At what pressure does the volume per atom of Al2NiCuRu2 (P4mm) come to 12.22 Å³, within 0.05 Å³? Calculations with PBEsol in VASP answer this. The available settings are limited to 0, 5, 10 and 20 GPa.

The first run, at 0 GPa, gives 12.49 Å³. Our current value is too high, and pressure lowers the volume per atom. The search therefore moves to 5 GPa, which gives 12.20 Å³. The result falls within the tolerance, so the search is finished after two runs. If we interpolate between the runs, the value would be exactly 12.22 Å³ at roughly 4.66 GPa.